We require a crystal, from 9 crystals that contain bismuth, whose formation energy is -0.500 eV/atom (tolerance 0.090 eV/atom). Each candidate is calculated in turn with SIESTA 5.4.2 at the vdW-DF-C09 level. The table below lists the mean nearest-neighbour distance of every candidate, as obtained in earlier calculations.

```
candidate   structure  mean nearest-neighbour distance (Å)
AuBiS2           Amm2                               2.6548
MnFeBi2O6         R-3                               2.0279
LiBiBr4          R-3m                               2.8891
BiSe            P-3m1                               2.9545
Bi2Sb2Se3        R-3m                               2.9341
Mg10GeBi           C2                               3.0881
YBi2SbS6           Cm                               2.7045
TiAl2Bi3O9     P4/mmm                               2.0529
Ca2TaBiO6      P2_1/c                               2.1042
```

Among crystals that contain bismuth, a larger mean nearest-neighbour distance has generally gone with a higher formation energy in earlier results, and the search is steered accordingly.

The first candidate is Ca2TaBiO6, with a formation energy of -2.720 eV/atom. This is below the target, so a crystal with a larger mean nearest-neighbour distance was chosen next: Mg10GeBi, whose mean nearest-neighbour distance is 3.0881 Å. It gives -0.045 eV/atom. The straight line through the two latest results meets the target at a mean nearest-neighbour distance of about 2.9207 Å. Among the remaining crystals Bi2Sb2Se3, with 2.9341 Å, is closest, and its result is -0.300 eV/atom. The last two results, joined by a straight line, point to a mean nearest-neighbour distance of about 2.8133 Å. LiBiBr4, with 2.8891 Å, is the closest remaining candidate and gives -1.106 eV/atom. Outcome: no match found. The guiding rule, taken together with the results so far, places the mean nearest-neighbour distance of the required crystal between 2.8891 Å and 2.9341 Å. No untried candidate lies in that interval. Closest result recorded: Bi2Sb2Se3, with -0.300 eV/atom.